Task: find the biaxial strain in the plane normal to [001] at which the volume per atom of WSi2 (I4/mmm) reaches 13.56 Å³, within 0.04 Å³. Calculations use PBEsol in the unnamed plane-wave code. Only -3, -2.5, -2, -1.5, -1, -0.5, 0, +0.5, +1, +1.5 and +2 % are available as settings for the runs.

A first run at 0 % gives a value of 13.36 Å³. Status: the value is too low. It is known that stretching a crystal usually gives it more volume. Setting +0.5 % lies on the side this indicates, and its result is 13.47 Å³. A straight line through the last two runs reaches the target at about +0.91 %. The nearest available setting, +1 %, gives 13.58 Å³. The search ends here, since the result is close enough to the target. Total: three runs.

The following table records each of the runs above in the sequence in which they were made.

```
strain (%),volume per atom (Å³)
0,13.36
0.5,13.47
1,13.58
```